## Finding the pressure that gives Mn2SeS (P-6m2) a chosen Fermi velocity

The goal here is to find the pressure at which Mn2SeS (P-6m2) has a Fermi velocity of 2.361 ×10⁵ m/s, within 0.004 ×10⁵ m/s. We answer this with PBEsol, using SIESTA 5.4.2. The runs can only be made at the following settings: 5, 10, 15 and 20 GPa.

At 20 GPa, the first run gives a value of 2.586 ×10⁵ m/s. The first run used a setting at one end of the range, and its value came out too high. Only settings on one side remain, so the next run uses 15 GPa. It gives 2.487 ×10⁵ m/s. A linear estimate from the last two runs puts the target near 8.6 GPa. The nearest setting we can use is 10 GPa. It gives 2.360 ×10⁵ m/s. This meets the tolerance, and the search finishes.